# GeSe (Pnma): finding the number of layers that gives the wanted band gap

We want the band gap of GeSe (Pnma) to be 0.944 eV, give or take 0.010 eV. The setting we change is the number of layers. Each run is an LDA calculation in GPAW. We did not relax the structures with the same method. That step was done with rVV10. The calculations can be done at 1, 2, 3 and 4 layers. No other settings are available.

At 2 layers, the first run gives 1.023 eV.

We are above the target, but one run gives no direction. The second run, at 4 layers, gives 0.908 eV.

The target lies between the results at 2 layers and 4 layers. So the next run is at 3 layers, between the two. It gives 0.950 eV.

That is within the tolerance, so the search stops here.